**Tuning the density of Si2GeC (P3m1) by pressure**

For Si2GeC (P3m1), we look for the pressure that gives a density of 3.75 g/cm³, accepting a deviation of 0.03 g/cm³. The runs are done with CP2K 2026.2 at the PBE level. The runs can only be carried out at the following settings: 0, 4, 8 and 12 GPa.

We start at 4 GPa and obtain 3.90 g/cm³.

Known from physics: pressure raises the density. With the current value too high, the search moves to 0 GPa and obtains 3.75 g/cm³.

This lies within the tolerance around the target of 3.75 g/cm³, so the search ends after two runs.